The question here is at which biaxial strain in its plane the work function of Hf3TaSe2S6 (single layer) reaches 5.23 eV, within 0.01 eV. We answer it with PBEsol calculations in Quantum ESPRESSO. The available settings are limited to 0, +1.5, +3 and +6 %.

The first run, at 0 %, gives 5.26 eV.

The value from the first run, made at one end of the range of settings, is too high. The remaining candidates all lie on one side of it. Taking +1.5 % next, we get 5.23 eV. That is within the tolerance, so the search ends here.